One candidate at a time, PET-MAD-S 1.6 calculations in UPET 0.3.1 are used to find which of 15 crystals that contain tin reaches a maximum zone-centre phonon frequency without LO shift of 302 cm⁻¹, to within 30 cm⁻¹. Known mean atomic masses of the candidates:

```
candidate           mean atomic mass (u)
ZrSnSe2S2 (Cm)                      72.0
SnPbBiAs (R3m)                     152.5
Ge4SnPb3 (P3m1)                    128.9
Si3Sn4Pb9 (P3m1)                   151.5
Sn2CN4 (Pm)                         43.6
CuSn (NiAs type)                    91.1
TiSnO3 (P2_1/m)                     42.9
CsSnBrCl2 (P4/mmm)                  80.5
Si4Ge5Sn3 (P3m1)                    69.3
Ge9Sn (R3m)                         77.2
Si11Sn (P3m1)                       35.6
GeSnTeSe (Pmm2)                     99.5
ZnSnN2 (R3m)                        53.0
Ge2SnN4 (R3m)                       45.7
Na2SrSnS4 (I-42m)                   47.6
```

The selection was guided by earlier results for crystals that contain tin, according to which those with a higher mean atomic mass mostly have a lower maximum zone-centre phonon frequency without LO shift.

For Si11Sn, taken first, the maximum zone-centre phonon frequency without LO shift is found to be 499 cm⁻¹.

Since the result is too high, ZnSnN2 follows, its mean atomic mass being higher at 53.0 u. It gives 658 cm⁻¹.

ZnSnN2 does not follow the rule of thumb: its result moved away from the target. Factors besides the mean atomic mass matter. Search continued. To bring the value down, CuSn is calculated (mean atomic mass 91.1 u, higher): 224 cm⁻¹.

A straight line through the last two results puts the target at a mean atomic mass of about 84.3 u. Of those left, CsSnBrCl2 comes nearest (80.5 u) and gives 72 cm⁻¹.

Contrary to expectation, CsSnBrCl2 lies further from the target. So the mean atomic mass alone does not decide the outcome, and the search goes on. To raise the value, Si4Ge5Sn3 is calculated (mean atomic mass 69.3 u, lower): 436 cm⁻¹.

The target corresponds, by a straight line through the two latest results, to a mean atomic mass of about 73.4 u. ZrSnSe2S2 is closest at 72.0 u. It gives 321 cm⁻¹.

With this result the search ends, since this crystal is the one being looked for.